We want the pressure that brings the mean nearest-neighbour distance of BiClO (P4/nmm) to 2.558 Å, give or take 0.002 Å. Calculations with PET-OMat-S+D3(BJ), run in UPET, are used to find it. For reference, the available settings are 0, 2, 4, 6 and 8 GPa, and no others.

A first calculation at 0 GPa comes out at 2.571 Å. Because pressure usually brings the atoms closer together, and the current value is too high, 2 GPa is the setting to try next. It gives 2.558 Å. This meets the target of 2.558 Å to within the tolerance, and the search ends.